# Searching crystals that contain tin for a wanted maximum zone-centre phonon frequency without LO shift

The task is to find, among 12 crystals that contain tin, a crystal with a maximum zone-centre phonon frequency without LO shift of 645 cm⁻¹ within 20 cm⁻¹. We calculate one candidate after another with SevenNet-0+D3(BJ), using SevenNet 0.13.0. Earlier calculations supply the mean nearest-neighbour distance for all candidates, and I list them here.

| candidate | mean nearest-neighbour distance (Å) |
|---|---|
| SnSiO4 (F-43m) | 1.67 |
| MgSnN2 (R3m) | 2.05 |
| Mg4Hf2SiSnN8 (P1) | 1.96 |
| KLaSn2O6 (Amm2) | 2.19 |
| Ti2SiSnO8 (Imm2) | 1.87 |
| Zn4SiSnO8 (F-43m) | 1.89 |
| BaAl2SnO6 (R32) | 2.01 |
| Sn3Se2S4 (C2/m) | 2.61 |
| RbKSn2O3 (R-3m) | 2.33 |
| Sr2HfSnO6 (C2/m) | 2.16 |
| SnSiO4 (R-3m) | 1.74 |
| HfZn2SnO6 (R3) | 2.04 |

The choice follows a trend from earlier results. In crystals that contain tin, the maximum zone-centre phonon frequency without LO shift is mostly lower when the mean nearest-neighbour distance is larger. We begin the search with Ti2SiSnO8. Its maximum zone-centre phonon frequency without LO shift comes out as 805 cm⁻¹. Because the result is too high, we move to a larger mean nearest-neighbour distance and choose MgSnN2 (2.05 Å). Its result is 649 cm⁻¹. That is close enough to 645 cm⁻¹, and the search ends with this crystal.